# Choosing among crystals that contain gold to match a set mean nearest-neighbour distance

This page records a search among 9 crystals that contain gold for a mean nearest-neighbour distance of 2.826 Å, with a tolerance of 0.010 Å. Each candidate is calculated in turn with PET-MAD-S 1.6 in UPET. The mean atomic mass of all candidates is already available, as shown in the following table.

```
candidate   structure  mean atomic mass (u)
Zn2AgAu       Heusler                   109
Al5AuW2        P4/mmm                    87
Ag2AuBi         F-43m                   155
CuAu2Sn3     P6_3/mmc                   136
Li4CuAuSb2        R3m                    66
CuAu             C2/m                   130
Au2GePbSe4        I-4                   124
CuAu2Sb2       I4/mmm                   140
KAu3S2           C2/m                   116
```

For crystals that contain gold, previous results suggest that the mean nearest-neighbour distance is usually larger when the mean atomic mass is higher. This steers the search.

The first candidate is CuAu2Sb2, and its mean nearest-neighbour distance comes out as 2.884 Å.

Too high, then, so we look for a lower mean atomic mass and pick CuAu (130 u). The result is 2.660 Å.

The linear estimate from the last two results is a mean atomic mass of about 137 u. The closest remaining candidate is CuAu2Sn3, at 136 u, which gives 2.699 Å.

We have stopped the search here. The closest value we found was 2.884 Å, for CuAu2Sb2, whereas the results to date and the guiding rule put the mean atomic mass of the wanted crystal between 136 u and 140 u. None of the candidates not yet tried lies within that window.